The goal is a band gap of 2.641 eV for GaAlN2 (Cm), give or take 0.020 eV. The question is what biaxial strain in the (100) plane gets there. We use rev-vdW-DF2 calculations in CP2K 2026.2 to find out. Before these calculations, the structures had been relaxed with PBEsol. Runs were possible at a fixed set of settings only. These were -2, -1, 0, +1 and +2 %.

We start at 0 %. The result is 2.958 eV. That is too high. One run does not show which way to go, so we try +2 %. It gives 2.655 eV. That is within the tolerance, and the search ends.